Search for the pressure that brings the mean nearest-neighbour distance of NaYAg5Ir5 (Cmm2) to 2.6193 Å, within 0.0020 Å. The values are calculated with PBEsol in the unnamed plane-wave code. The calculations can be done at 0, 3, 6, 9 and 12 GPa and at no other setting.

At 12 GPa, the first run gives 2.5976 Å.

Because pressure usually brings the atoms closer together and the current value is too low, the next setting to try is 6 GPa. This yields 2.6179 Å.

The tolerance is met. The search stops here.